The share of Ag replaced by Co at which the density of Ag (fcc) reaches 9.0 g/cm³, within 0.1 g/cm³, is sought by calculations with PBE in VASP 6.6.1. Calculations can be carried out at 0, 25, 50, 75 and 100 % and at no other settings.

At 75 %, a value of 9.4 g/cm³ is obtained in the first run. A second run at 50 % is needed, because the first value is too high and one run gives no direction. It yields 9.5 g/cm³. The direction of the last step was incorrect. A run on the opposite side, at 100 %, gives 9.0 g/cm³. This is within the tolerance, and the search ends after three runs.